## Pressure as a means of fixing the mean nearest-neighbour distance of ZrN (rock salt)

For ZrN (rock salt), the pressure is sought that gives a mean nearest-neighbour distance of 2.296 Å, with a tolerance of 0.001 Å. All runs use PBE in SIESTA 5.4.2. The protocol allows calculations at 0, 2, 4, 6 and 8 GPa and at no intermediate or further settings.

First setting: 8 GPa. Result: 2.280 Å.

The current result is too low. It is known that pressure usually brings the atoms closer together, so the search moves to 6 GPa, where the value is 2.285 Å.

The last two runs, joined by a straight line, place the target at about 1.6 GPa. At 2 GPa, the nearest setting available, the result is 2.296 Å.

This meets the target of 2.296 Å within the tolerance, and the search stops here.

The following table lists the runs in full, in the order in which they were done.

```
pressure (GPa)  mean nearest-neighbour distance (Å)
8                                             2.280
6                                             2.285
2                                             2.296
```